### Selecting one of the crystals of three elements by its band gap

We search 12 crystals of three elements for a band gap of 3.18 eV within 0.10 eV. The band gap of each candidate is calculated separately with r2SCAN+D4 in VASP 6.6.1. The structures were not relaxed with the method used here but with r2SCAN+D3(BJ).

The mean atomic mass of each candidate is already known and is listed below.

| candidate | structure | mean atomic mass (u) |
|---|---|---|
| AlB7N8 | Pmm2 | 13 |
| In4Se3S | C2/m | 91 |
| Bi4Te3S3 | R3m | 131 |
| Bi4Te3O3 | R3m | 127 |
| BiTeBr | Pnma | 139 |
| BiSBr | Pnma | 107 |
| InSbTe3 | P2/m | 124 |
| Al4Se3S | P3m1 | 47 |
| BiSeBr | Pnma | 123 |
| BiBrO | Pnma | 102 |
| Bi5SbTe9 | Cm | 154 |
| Ga8Se7S | Pm | 71 |

Earlier results for crystals of three elements show that those with a higher mean atomic mass mostly have a smaller band gap. This guides the choice among the candidates.

1. The search starts with Ga8Se7S, which gives 1.46 eV.
2. The value lies below the target. The next choice is AlB7N8, with a lower mean atomic mass of 13 u. It gives 3.20 eV.

The result agrees with the target of 3.18 eV within the tolerance. This crystal is the one looked for.